This search goes through 15 films that contain tin to find an ionisation energy of 5.106 eV, within 0.100 eV. One candidate is calculated at a time, using r2SCAN in VASP 6.6.1.

For each candidate, the band gap is already known from previous calculations. The table lists these values.

```
candidate          crystal structure              film  band gap (eV)
BaAg2SnS4(010)                  I222            10.7 Å            1.6
Si2Sn(100)                     I-4m2   4.1 Å, H-capped            1.6
Mg2Sn(111)              antifluorite             7.8 Å            0.7
SnPb4Te3S2(11-20)               R-3m             4.4 Å            1.5
Ge2SnO6(001)                    C2/c             5.3 Å            1.7
Sn2Te5(010)                     C2/m             4.3 Å            1.2
GeSnSb2Te5(010)                   Cm             6.2 Å            1.0
ZnSnO3(0001)                     R-3            14.0 Å            2.5
SnSiO4(110)                   C222_1            15.3 Å            3.3
Si2GeSn(11-20)                   R3m  10.3 Å, H-capped            1.3
SnO2(101)                     rutile             8.0 Å            1.2
YAuSn(110)              half-Heusler             4.7 Å            0.4
Si3GeSn2(11-20)                 P3m1   6.1 Å, H-capped            1.6
Sn3N4(0001)                   P6_3/m             3.4 Å            1.5
Ge2Sn(100)                      C2/m  12.6 Å, H-capped            0.4
```

Previous results for films that contain tin suggest a link: a larger band gap mostly comes with a higher ionisation energy. The choice of candidates follows this.

1. The first calculation, for BaAg2SnS4(010), gives 5.601 eV.
2. Too high. The search moves to a smaller band gap and takes Sn2Te5(010) (1.2 eV). Its result is 5.094 eV.

That matches the target of 5.106 eV, so this is the crystal sought. The search stops here.